# Finding the share of Al replaced by Ga that gives AlAgS2 (P3m1) a target band gap

The task is to find the share of Al replaced by Ga that gives AlAgS2 (P3m1) a band gap of 0.7 eV, to within 0.1 eV. The runs use PBEsol in PySCF. Before these calculations, the crystal structures had been relaxed with HSE06. Calculations are available only at the following settings: 0, 33.3, 66.7 and 100 %.

The first run, at 33.3 %, gives 1.3 eV. This is too high, and one run does not show which way to go. A second run at 66.7 % gives 0.9 eV.

The last step did not go far enough. At 100 % the result is 0.7 eV. Here the result meets the tolerance, and the search ends.